Here is the question. At which share of Te replaced by Se does the lattice parameter b of Bi5SbTe9 (single layer) reach 21.6762 Å, within 0.0600 Å? We answer it with PBEsol calculations in the unnamed plane-wave code. Nothing between the listed points is computed. The available settings are 0, 11.1, 66.7, 77.8 and 100 %.

The search begins at 77.8 %, which gives 21.5561 Å. The value is below the target. We do not yet know the direction, so the next run is at 11.1 %. That gives 22.3556 Å.

The last two runs define a straight line. That line reaches the target around 68 %. So we go to 66.7 %, which gives 21.7154 Å. This meets the target 21.6762 Å within the tolerance. No more runs are needed.

Here are all the runs from above, in the order they were made.

| share replaced (%) | b (Å) |
|---|---|
| 77.8 | 21.5561 |
| 11.1 | 22.3556 |
| 66.7 | 21.7154 |